# Finding a crystal with a given band gap among crystals that contain tin

The aim was to find, among 14 crystals that contain tin, one whose band gap is 0.559 eV to within 0.100 eV, calculating candidates one after another with PBEsol in the unnamed code. Earlier calculations provide the mean nearest-neighbour distance for the candidates, as summarised in the table.

| candidate | mean nearest-neighbour distance (Å) |
|---|---|
| Li6Si2SnF18 (P3) | 1.83 |
| Ni3Sn (P6_3/mmc) | 2.53 |
| Ti2SnPbO6 (I4mm) | 1.96 |
| Si3Sn3N8 (Cc) | 1.81 |
| Zn2Sn2Sb3P (C2) | 2.51 |
| Ag3Sn (Pmmn) | 2.92 |
| CeSnO4 (P4/mmm) | 2.25 |
| Cd2SiSnP4 (I-4) | 2.36 |
| InAu2Sn (P-3m1) | 2.81 |
| Ag3Pd3Sn2 (Pmm2) | 2.84 |
| Sr2ZrSnO6 (Pmm2) | 2.20 |
| SrSnO3 (I4/mcm) | 2.16 |
| Ba2TiSnO6 (Fm-3m) | 2.16 |
| SnO2 (rutile) | 2.07 |

The choice is guided by earlier results for crystals that contain tin, in which a larger mean nearest-neighbour distance mostly came with a smaller band gap.

A first calculation for Si3Sn3N8 yields a band gap of 1.420 eV. Too high, so a larger mean nearest-neighbour distance was needed next. Ti2SnPbO6, with a mean nearest-neighbour distance of 1.96 Å, yields 1.111 eV. A linear estimate from the last two results points to a mean nearest-neighbour distance of about 2.23 Å. Among those left, CeSnO4 (2.25 Å) is closest, with a result of 0.597 eV. The target, 0.559 eV, is thus matched within the tolerance, and the search ends with this crystal after three runs.